# Search over pressure for a target lattice parameter a in BaAl2SnO6 (P4/mmm)

The question was at which pressure the lattice parameter a of BaAl2SnO6 (P4/mmm) reaches 3.6990 Å, within 0.0050 Å. We answered it with PBEsol calculations in VASP. Only the settings 0, 4, 8, 12 and 16 GPa were available for the runs.

The search began at 0 GPa. The result was 3.7989 Å. Because pressure usually shortens the lattice parameters and the last result was too high, the next setting followed directly: 8 GPa. Its run gave 3.7458 Å. From a linear estimate through the last two runs, the target lay at about 15.1 GPa. We ran the nearest available setting, 16 GPa, and got 3.7011 Å. With that, the target was met and the search was closed.